# Picking one of the mercury-doped crystals by its change in volume per atom

Among 14 mercury-doped crystals, which one has a change in volume per atom close to -0.42 %? We accept anything within 0.10 %. Each run is a PBE calculation in VASP 6.6.1.

We start from what earlier calculations give us. That is the distance to the site's neighbours of every candidate, listed below.

| candidate | crystal structure | defect | mean distance to neighbours (Å) |
|---|---|---|---|
| Sc3InN4 | I4/mmm | Hg-doped, cell of 32 atoms | 2.39 |
| In2SbAs | P-4m2 | Hg-doped, cell of 32 atoms | 2.76 |
| Al2PN | P3m1 | Hg-doped, cell of 36 atoms | 2.48 |
| InBr | Cmcm | Hg-doped, cell of 24 atoms | 3.36 |
| K2TaNbO6 | Fm-3m | Hg-doped, cell of 30 atoms | 2.87 |
| Al3Ga2InSb6 | P3m1 | Hg-doped, cell of 36 atoms | 2.81 |
| GaInSb2 | R3m | Hg-doped, cell of 28 atoms | 2.80 |
| AlGa2In2Sb5 | Cm | Hg-doped, cell of 30 atoms | 2.82 |
| AlGa2In3P6 | P3m1 | Hg-doped, cell of 36 atoms | 2.58 |
| InP | zinc blende | Hg-doped, cell of 32 atoms | 2.57 |
| CsKScAgCl6 | F-43m | Hg-doped, cell of 40 atoms | 2.84 |
| Sc2AlGaIn2N6 | Pmm2 | Hg-doped, cell of 24 atoms | 2.41 |
| Sc3Al2InN6 | P3m1 | Hg-doped, cell of 36 atoms | 2.28 |
| LiZnN | half-Heusler | Hg-doped, cell of 48 atoms | 2.41 |

Among mercury-doped crystals, earlier results link the two properties. A larger distance to the site's neighbours mostly comes with a smaller change in volume per atom. That guides the next choice. First up is Hg-doped In2SbAs, which gives -0.31 %. The value is above the target. Next comes a crystal with a larger distance to the site's neighbours: Hg-doped GaInSb2, at 2.80 Å. Its result is -0.46 %. That is close enough to the target. This crystal is the one, and it took two runs to find.